Question: which of 9 crystals with the zinc-blende structure has a band gap of 0.6 eV, within 0.1 eV? The band gap is calculated one candidate at a time with AK13 in VASP. All geometries come from a prior relaxation with r2SCAN. The mean atomic mass is already known for every candidate:

```
candidate  mean atomic mass (u)
BeSe                       44.0
SiGe                       50.4
SiC                        20.0
CdTe                      120.0
ZnS                        48.7
InAs                       94.9
InP                        72.9
AlAs                       51.0
InSb                      118.3
```

In earlier results for crystals with the zinc-blende structure, mean atomic mass and band gap mostly move in opposite directions: a higher mean atomic mass goes with a smaller band gap. The next candidate is chosen on that basis.

InSb is calculated first and gives 0.3 eV. Below target. Next is InP, with a lower mean atomic mass of 72.9 u: 1.7 eV. Above target. Next is InAs, with a higher mean atomic mass of 94.9 u: 0.6 eV. This crystal meets the target within the tolerance. The search stops here.